We search 8 crystals that contain tellurium for a minimum direct gap of 1.756 eV, within 0.030 eV. Each candidate is calculated in turn with rVV10 in the unnamed code.

The following table lists the mean nearest-neighbour distance of the candidates. All values come from earlier calculations.

```
candidate           mean nearest-neighbour distance (Å)
Mo4Te7Se (P3m1)                                  2.7350
Ag2TeO3 (Pma2)                                   2.0675
WMoTe2S2 (P3m1)                                  2.5598
GeSnTeSe (Pm)                                    2.7775
Sc2Te2Se (R-3m)                                  2.8565
WTe2 (P6_3/mmc)                                  2.7683
GeBi2Sb2Te7 (P3m1)                               3.0950
PbTe (Cmcm)                                      3.0754
```

Earlier results for crystals that contain tellurium show that those with a larger mean nearest-neighbour distance mostly have a smaller minimum direct gap. This guides the choice of candidate.

The first candidate is PbTe. Its minimum direct gap comes out at 0.924 eV. Since the result is too low, WMoTe2S2 comes next. Its mean nearest-neighbour distance of 2.5598 Å is smaller. The calculation gives 1.157 eV. Too low. The next candidate should have a smaller mean nearest-neighbour distance. Ag2TeO3, at 2.0675 Å, gives 1.740 eV. This crystal meets the target of 1.756 eV. No more candidates need testing.